The question is which of 11 crystals that contain hafnium has a maximum zone-centre phonon frequency without LO shift of 180 cm⁻¹ within 10 cm⁻¹. To answer it, we calculate the maximum zone-centre phonon frequency without LO shift with PET-OMAD-S in UPET, taking the candidates one by one. Before starting, we list the mean nearest-neighbour distance of each candidate, which is known from earlier calculations.

| candidate | structure | mean nearest-neighbour distance (Å) |
|---|---|---|
| HfSi | Pnma | 2.57 |
| Zr3HfC2N2 | Cm | 2.28 |
| HfMo5N6 | C2/m | 2.15 |
| HfTi7N4 | Imm2 | 2.06 |
| Hf2TaNbSi4 | Pmmm | 2.61 |
| Hf3Sn3N8 | R-3m | 2.11 |
| Hf3C2N | Immm | 2.28 |
| Zr2HfMoC4 | Cm | 2.25 |
| Sc3Hf | P-6m2 | 3.12 |
| HfTiB2 | R-3m | 2.29 |
| HfMo2CN2 | P3m1 | 2.16 |

For crystals that contain hafnium, earlier results suggest that the mean nearest-neighbour distance and the maximum zone-centre phonon frequency without LO shift tend to move in opposite directions: a larger mean nearest-neighbour distance mostly comes with a lower maximum zone-centre phonon frequency without LO shift. This helps us choose among the candidates.

The first candidate is Zr2HfMoC4, and the calculation gives a maximum zone-centre phonon frequency without LO shift of 680 cm⁻¹. This is too high, so a crystal with a larger mean nearest-neighbour distance is chosen next: Sc3Hf, with a mean nearest-neighbour distance of 3.12 Å. It gives 174 cm⁻¹. That falls within the tolerance, so the search ends here with this crystal after two runs.